### Search over biaxial strain in the (100) plane for a target mean nearest-neighbour distance in Cs2CdPbBr6 (P4/mmm)

The aim is to determine the biaxial strain in the (100) plane for which Cs2CdPbBr6 (P4/mmm) attains a mean nearest-neighbour distance of 3.00 Å, within a tolerance of 0.01 Å. The calculations are carried out in UPET 0.3.1 with PET-MAD-S 1.6. Calculations are available only at the following settings: -1.5, 0, +1.5 and +3 %.

Starting at +3 %, the value obtained is 3.06 Å.

So far the result is too high. It is known that stretching a crystal usually moves its atoms apart. The search therefore moves to +1.5 %, which yields 3.05 Å.

The change went the right way but fell short of the target. The setting is therefore moved further, to 0 %, where the result is 3.03 Å.

The straight line defined by the last two runs meets the target at approximately -2.2 %. The next run is therefore made at -1.5 %, the nearest available setting, giving 3.00 Å.

The result is within the tolerance, so no further run is needed. In total, four runs were made.

A complete list of the runs, arranged in the order in which they were made, is given in the table below.

| strain (%) | mean nearest-neighbour distance (Å) |
|---|---|
| 3 | 3.06 |
| 1.5 | 3.05 |
| 0 | 3.03 |
| -1.5 | 3.00 |